The question is which pressure brings the density of Li2CN2 (I4/mmm) to 1.72 g/cm³ within 0.01 g/cm³. I calculate this with PBEsol in SIESTA. Runs were possible only at 0, 3, 6 and 9 GPa, so the answer is limited to these settings.

Starting at 0 GPa, I get 1.48 g/cm³. Because pressure raises the density and the current value is too low, the next setting to try is 3 GPa. It gives 1.57 g/cm³. A linear estimate gives about 8.0 GPa. The nearest setting to that is 9 GPa, where the result is 1.72 g/cm³. This falls within the tolerance, so I ended the search.